# BaTiO3 (P4mm): setting the volume per atom by biaxial strain in the (110) plane

We want to know at what biaxial strain in the (110) plane the volume per atom of BaTiO3 (P4mm) comes to 12.44 Å³, give or take 0.02 Å³. To find out, we run LDA in ABINIT 10.8.3. Runs can only be done at the following settings: -0.8, 0, +0.8 and +1.6 %.

Starting at −0.8 %, we obtain 12.15 Å³. The result so far is too low. Since stretching a crystal usually gives it more volume, the next run uses 0 %, which gives 12.28 Å³. A linear estimate from the last two runs points to about +0.98 %. We take +0.8 %, the closest available setting, and get 12.43 Å³. The result lies within the tolerance, which completes the search.